Our goal here: a density of 4.322 g/cm³ for Sn4SeS7 (P3m1), within 0.030 g/cm³, by choosing the right share of Sn replaced by Ge. All runs are done with PBE+D3(BJ) in GPAW. The available settings are 0, 25, 50, 75 and 100 %. Nothing in between can be computed.

The first setting is 50 %, which gives 4.477 g/cm³.

Too high so far. To see which way the value moves, we try 100 % and get 4.170 g/cm³.

From the last two runs, a linear estimate puts the target at roughly 75 %. We run at 75 %, as close as we can get, and obtain 4.333 g/cm³.

This value is close enough to the target, and we stop after three runs.